This search looks for the pressure giving MnNi (CsCl type) a maximum atomic spin moment of 3.79 μB, with a tolerance of 0.01 μB. Each run is an SCAN calculation in VASP. The set-up allows 0, 5, 10 and 15 GPa only, so any answer has to come from one of these.

At 0 GPa the calculation returns 3.82 μB. As the opening run used the end-most setting and the result was too high, the search can only go one way from here. 5 GPa gave 3.78 μB.

This meets the target of 3.79 μB to within the tolerance, and the search ends. An interpolation between the runs suggests that 3.79 μB itself would come at roughly 3.75 GPa.